Choosing the biaxial strain in the (0001) plane that gives SrCN2 (R-3m) a target density

We search for the biaxial strain in the (0001) plane that gives SrCN2 (R-3m) a density of 3.273 g/cm³ within 0.007 g/cm³. The density is calculated with LDA in SIESTA 5.4.2. Only the settings -1.6, -0.8, 0, +0.8 and +1.6 % are available for calculation.

The search starts at 0 %, which gives 3.239 g/cm³. The search has so far given a value that is too low. We used the fact that stretching a crystal usually lowers its density to choose the next setting. That setting is -1.6 %. The result is 3.305 g/cm³. From a straight line through the last two results, the target lies at about -0.82 %. The next run is at -0.8 % and gives 3.272 g/cm³. The target is met at -0.8 %, with 3.272 g/cm³. In total, three runs were made.

The table below summarizes the runs described above in their original sequence.

```
strain (%)  density (g/cm³)
0                     3.239
-1.6                  3.305
-0.8                  3.272
```